Here is how I searched 14 crystals that contain silicon for a formation energy of -2.421 eV/atom, within 0.090 eV/atom. The runs used PBE in CP2K, one candidate at a time. Earlier calculations give the volume per atom for each candidate:

<table>
<tr><th>candidate</th><th>volume per atom (Å³)</th></tr>
<tr><td>SiGe5Sn4 (Imm2)</td><td>28.74</td></tr>
<tr><td>Zr2Si3Ge5 (R3m)</td><td>24.60</td></tr>
<tr><td>TiTaSi3Ge (C2)</td><td>14.95</td></tr>
<tr><td>Si9Ge7 (P3m1)</td><td>21.85</td></tr>
<tr><td>TiCo6Si5Ge (P-6m2)</td><td>11.96</td></tr>
<tr><td>Ti2WMoSi4 (Pmm2)</td><td>14.75</td></tr>
<tr><td>CoPtSi2 (P2_1)</td><td>12.87</td></tr>
<tr><td>ZrTaWSi6 (P2)</td><td>14.87</td></tr>
<tr><td>MgSiO3 (R-3c)</td><td>11.10</td></tr>
<tr><td>PdSiGe (I-4m2)</td><td>17.82</td></tr>
<tr><td>CoPtSiGe (Pmm2)</td><td>14.02</td></tr>
<tr><td>Ti2V2Si3Sn (Pm)</td><td>15.58</td></tr>
<tr><td>HfSiGe2O8 (P3)</td><td>19.34</td></tr>
<tr><td>Ti3Co3Si2Ge (P-62m)</td><td>13.28</td></tr>
</table>

Earlier results help here. For crystals that contain silicon, those with a larger volume per atom mostly show a higher formation energy. So the volume per atom guides the search.

1. First up was PdSiGe. The result was 0.060 eV/atom.
2. Too high. Next was MgSiO3, with a smaller volume per atom of 11.10 Å³. The result was -2.479 eV/atom.

This one fits, so I stopped here.